WGe2 (I4/mmm): setting the Fermi velocity by strain along [001] under uniaxial stress

Calculations with PBEsol, run in GPAW, are used to find the strain along [001] under uniaxial stress at which WGe2 (I4/mmm) has a Fermi velocity of 4.740 ×10⁵ m/s to within 0.020 ×10⁵ m/s. The available settings are limited to -1.5, -0.75, 0, +0.75 and +1.5 %.

First run: 4.515 ×10⁵ m/s at -1.5 %.

The search began at one end of the range, where the value came out too low. Moving to the only side left, 0 % gives 4.644 ×10⁵ m/s.

That moved towards the target but fell short. Going further, to +0.75 %, gives 4.731 ×10⁵ m/s.

That meets the target of 4.740 ×10⁵ m/s within the tolerance, and the search stops after three runs.

Each run mentioned above appears in the following table, earliest first.

```
strain (%)  mean Fermi velocity (×10⁵ m/s)
-1.5                                 4.515
0                                    4.644
0.75                                 4.731
```